Target: a density of 7.999 g/cm³ for AlRu (CsCl type), within 0.010 g/cm³. Setting varied: biaxial strain in the (001) plane. Method: PBEsol in VASP. Values are available at 0, +0.8, +1.6 and +2.4 %. Other settings have no entries.

The first run, at 0 %, gives 8.064 g/cm³.

So far the result is too high. We know that stretching a crystal usually lowers its density. This points to +1.6 %, which gives 7.932 g/cm³.

A linear estimate places the target at about +0.79 %. So the next run is at +0.8 %, which gives 7.998 g/cm³.

This is close enough to 7.999 g/cm³. The search is complete.